Goal: a volume per atom of 10.492 Å³ for AlGaCu2O4 (P-3m1), within 0.006 Å³, by choosing the strain along [11-20] under uniaxial stress. Method: PBEsol, run in VASP 6.6.1. Runs are available only at -1, -0.5, 0, +0.5 and +1 %.

At +0.5 %, the first run yields 10.464 Å³.

So far the value is too low. We know that stretching a crystal usually gives it more volume. The search therefore moves to +1 %. The result is 10.495 Å³.

This falls within the tolerance. No further runs are needed.

To hit exactly 10.492 Å³, interpolation suggests a setting of about +0.952 %.